## Selecting from crystals of space group R32 on the basis of mean nearest-neighbour distance

The aim is to identify, from 14 crystals of space group R32, a crystal whose mean nearest-neighbour distance equals 2.22 Å with a tolerance of 0.05 Å. Candidates are calculated one after another with PET-MAD-S 1.6 in UPET.

Known values of the mean atomic mass for all candidates are summarised as follows.

```
candidate   mean atomic mass (u)
AlInO3                      38.0
Li5Sb                       26.1
InAg5                      109.0
CsBe2BO3F2                  27.5
KBe2BO3F2                   17.1
GaInTe3                    113.5
GaInO3                      46.5
WMo2C3                      68.6
RbLiNb2Se6                  75.2
CsLiNb2Se6                  79.9
RbLiTa2O6                   55.0
RbBe2BO3F2                  22.3
Si5Sn                       43.2
W2MoC3                      83.3
```

The choice of candidates is guided by the observation, from earlier results for crystals of space group R32, that a higher mean atomic mass tends to coincide with a larger mean nearest-neighbour distance.

For the first candidate, InAg5, the calculated mean nearest-neighbour distance is 2.93 Å. As this exceeds the target, a crystal with a lower mean atomic mass is chosen next: WMo2C3, with 68.6 u, which gives 2.20 Å. This crystal therefore meets the criterion of 2.22 Å, and the search concludes after two runs.